Among 12 crystals of the Cu3Au type, I searched for one with a Young's modulus of 274.1 GPa, to within 8.0 GPa, calculating candidates one by one with PBEsol in CP2K.

I list the formation energy of each candidate here, as known from earlier calculations.

```
candidate	formation energy (eV/atom)
TiPd3	-0.6774
TaCd3	0.2786
AlNi3	-0.4507
InCd3	0.0297
NbPt3	-0.5598
Cd3Mo	0.3583
CaIn3	-0.3566
AlPd3	-0.6396
NbCd3	0.1200
Al3Cu	-0.0369
TaPt3	-0.5944
TiNi3	-0.4924
```

I rely on a trend seen in earlier results for crystals of the Cu3Au type: those with a higher formation energy mostly have a lower Young's modulus. The first candidate is AlPd3, and its Young's modulus comes out as 176.9 GPa. Too low, so I move to a lower formation energy and pick TiPd3 (-0.6774 eV/atom). The result is 268.6 GPa. This is the crystal I was looking for.